The question is which of 11 phosphorus-doped crystals that contain oxygen has a substitution energy of −3.515 eV, to within 0.300 eV. Candidates are calculated one after the other with PET-OMat-S in UPET. The table below lists the change in volume per atom for each candidate. These values come from earlier calculations.

| candidate | crystal structure | defect | change in volume (%) |
|---|---|---|---|
| IrO2 | P4_2/mnm | P-doped, cell of 24 atoms | −3.398 |
| TaNO | P2_1/c | P-doped, cell of 48 atoms | 2.355 |
| Sr3SnO | Pm-3m | P-doped, cell of 35 atoms | −1.304 |
| ZnGaNO | Pca2_1 | P-doped, cell of 32 atoms | 3.962 |
| PaSO | half-Heusler | P-doped, cell of 24 atoms | 0.083 |
| TiO2 | I4_1/amd | P-doped, cell of 30 atoms | −3.083 |
| Sn2SeO3 | R-3m | P-doped, cell of 24 atoms | 0.106 |
| MgZnCd2S2O2 | Amm2 | P-doped, cell of 32 atoms | 0.121 |
| Na3SbO4 | P-43n | P-doped, cell of 32 atoms | −3.536 |
| Sr2Ca2BiSbO | I4mm | P-doped, cell of 35 atoms | −2.004 |
| LaCuSeO | P4/nmm | P-doped, cell of 32 atoms | −0.475 |

In phosphorus-doped crystals that contain oxygen, the substitution energy has mostly increased with the change in volume per atom in earlier results. The search relies on this tendency when choosing candidates.

The search starts with P-doped TiO2, which gives 4.592 eV. The result is above the target. Moving to a smaller change in volume per atom leads to P-doped Na3SbO4, whose change in volume per atom is −3.536 %. The calculation gives −4.515 eV. Fitting a straight line through the last two results points to a change in volume per atom of about −3.486 %. P-doped IrO2 is the closest candidate left, at −3.398 %, and gives −1.435 eV. The search ends without a match. The results so far and the rule that guided the search put the change in volume per atom of the wanted crystal between −3.536 % and −3.398 %. None of the untried candidates falls in that range. The closest result was that of P-doped Na3SbO4, at −4.515 eV.